The pressure at which Ba3ZnP2O (P4/mmm) reaches a given lattice parameter a

The question here is what pressure brings the lattice parameter a of Ba3ZnP2O (P4/mmm) to 4.4815 Å, within 0.0100 Å. Runs with HSE06 in the unnamed plane-wave code are used to find it. Calculations exist at 0, 1.5, 3 and 4.5 GPa. Settings in between were not run.

The first run, at 3 GPa, gives 4.4445 Å.

The current value is too low, and pressure usually shortens the lattice parameters. The search therefore moves to 0 GPa, which gives 4.5789 Å.

The last two runs define a straight line that meets the target at about 2.2 GPa. The nearest setting available is 1.5 GPa, where the calculation gives 4.5046 Å.

The results for 1.5 GPa and 3 GPa bracket the target of 4.4815 Å. These are neighbouring settings, and neither gives a result inside the tolerance. The best available is 1.5 GPa, which gives 4.5046 Å. Drawing a straight line between the two results, the target would be reached at about 2.1 GPa.